The question was which of 8 crystals of four elements had a minimum direct gap of 1.36 eV, within 0.20 eV. It was answered by PW91 calculations in GPAW, one candidate after another. Relaxed structures were taken from prior PBEsol calculations.

The table below gives the known mean atomic mass of each candidate.

| candidate | structure | mean atomic mass (u) |
|---|---|---|
| YScSi2O7 | C2 | 27.46 |
| Sr2TeSeO6 | Pm | 47.78 |
| Li2Ga2Te3Se | Fmm2 | 76.89 |
| Ba2ZrPbO6 | P4/mmm | 66.91 |
| TaSi2BiO8 | I-4m2 | 47.84 |
| HfSnPb2O6 | Pmm2 | 80.76 |
| Li2MgC2O6 | R-3 | 14.38 |
| Al4Ga4As5P3 | Pm | 53.40 |

The choice of the next candidate was guided by earlier results for crystals of four elements: in these, a higher mean atomic mass was mostly found together with a smaller minimum direct gap.

1. The search started from Li2Ga2Te3Se, which gave 0.33 eV.
2. This was too low, so a crystal with a lower mean atomic mass came next: Al4Ga4As5P3, with a mean atomic mass of 53.40 u. It gave 1.10 eV.
3. The straight line through the two latest results met the target at a mean atomic mass of about 45.47 u, and Sr2TeSeO6, at 47.78 u, was the nearest candidate left. It gave 2.77 eV.
4. A linear estimate from the last two results placed the target near a mean atomic mass of 52.53 u. The closest remaining candidate was TaSi2BiO8, at 47.84 u, which gave 1.64 eV.

No crystal was found. Over four runs, the computed values, together with the search rule, narrowed the expected mean atomic mass to the range from 47.84 u to 53.40 u. No untried candidate lay in this range. The closest computed value was 1.10 eV, for Al4Ga4As5P3.